# Finding the biaxial strain in the (001) plane that gives Al3CoCu (I4mm) the wanted in-plane stress

The question here is what biaxial strain in the (001) plane brings the in-plane stress of Al3CoCu (I4mm) to 0.67 GPa, to within 0.20 GPa. Calculations with CHGNet 0.3.0 in the chgnet package answer it. The settings we could run are -2, -1, +1 and +2 %. Nothing in between was computed.

First run at -1 %: -0.80 GPa. More stretching needs more tensile stress. Given that the value is too low, +2 % is the sensible next setting, and it gives 1.29 GPa. A straight line through the last two runs reaches the target at about +1.1 %. The nearest available setting is +1 %, which gives 0.73 GPa. That meets the target of 0.67 GPa within the tolerance. The search is finished.